Which of 9 point defects in crystals that contain nitrogen has a defect formation energy of 2.12 eV, to within 0.20 eV? To answer this, the defect formation energy is calculated candidate by candidate with PBE, using VASP 6.6.1. Values of the outward shift of the neighbours from earlier calculations are available for all candidates and are listed below.

| candidate | crystal structure | defect | mean outward shift of neighbours (Å) |
|---|---|---|---|
| Zr4C3N | Pm-3m | C-on-N antisite, cell of 32 atoms | -0.005 |
| AlGaPN | P3m1 | N vacancy (next to 1 Al and 3 Ga), cell of 35 atoms | 0.056 |
| AlBN2 | R3m | B vacancy, cell of 27 atoms | 0.195 |
| YAlInN3 | P3m1 | Al vacancy, cell of 23 atoms | 0.167 |
| Hf3TiN4 | Pmm2 | Hf vacancy (site 1 of 3), cell of 31 atoms | 0.082 |
| GaIn2N3 | P3m1 | Ga vacancy (site 1 of 2), cell of 35 atoms | 0.516 |
| Ge3N4 | P6_3/m | Ge vacancy, cell of 27 atoms | 0.025 |
| ZrHfCN | R3m | N-on-C antisite, +2% biaxial strain in the (0001) plane, cell of 28 atoms | 0.017 |
| In6P5N | C222 | In-on-P antisite (site 3 of 3), cell of 24 atoms | 0.132 |

Among point defects in crystals that contain nitrogen, a larger outward shift of the neighbours has in earlier results mostly gone together with a higher defect formation energy. The search uses this to decide which candidate to try. We begin with the Al vacancy in YAlInN3, and the calculation gives 6.63 eV. To bring the value down toward the target, a crystal with a smaller outward shift of the neighbours is chosen next: the C-on-N antisite in Zr4C3N, at -0.005 Å, which gives 1.86 eV. By a straight line through the last two results, the target lies near an outward shift of the neighbours of 0.004 Å. The N-on-C antisite in ZrHfCN comes closest among the rest (0.017 Å) and gives -1.51 eV. Against the expectation, the value for the N-on-C antisite in ZrHfCN lies further from the target, which shows that the outward shift of the neighbours does not determine the outcome by itself. We proceed with the search. To raise the value toward the target, a crystal with a larger outward shift of the neighbours is chosen next: the In-on-P antisite in In6P5N, at 0.132 Å, which gives 2.15 eV. This crystal thus meets the target within the tolerance, which concludes the search after four runs.